Our goal is to find, among 11 crystals that contain cadmium, a crystal with a minimum optical phonon frequency of 12.0 cm⁻¹, to within 3.0 cm⁻¹. The minimum optical phonon frequency is calculated with PBEsol in GPAW 26.7.0, one candidate at a time.

Here is the volume per atom for each candidate, known from earlier calculations:

| candidate | volume per atom (Å³) |
|---|---|
| CdAg2S2 (P-3m1) | 19.120 |
| Cd2HgSe2S (I-4m2) | 27.164 |
| Cd2HgTe2S (P3m1) | 30.886 |
| CsCdF3 (cubic perovskite) | 17.711 |
| CsCdI3 (cubic perovskite) | 40.903 |
| Cd2TeSe (P3m1) | 30.878 |
| Na2CdSnTe4 (I-42m) | 29.760 |
| CsCdP (P4/nmm) | 28.638 |
| ZnCdTe2 (P3m1) | 30.747 |
| Cd3Pd2 (P-3m1) | 19.073 |
| CdNi3C (Pm-3m) | 11.049 |

To choose the next candidate, we lean on earlier results for crystals that contain cadmium, which show that those with a larger volume per atom mostly have a lower minimum optical phonon frequency.

Our first choice is CdAg2S2, and we get 74.2 cm⁻¹. The result exceeds the target, so a larger volume per atom is needed. Cd2HgTe2S has 30.886 Å³ and gives 21.7 cm⁻¹. The result exceeds the target. The next choice, CsCdI3, has a larger volume per atom of 40.903 Å³ and gives 10.9 cm⁻¹. This is the one, so we stop the search here.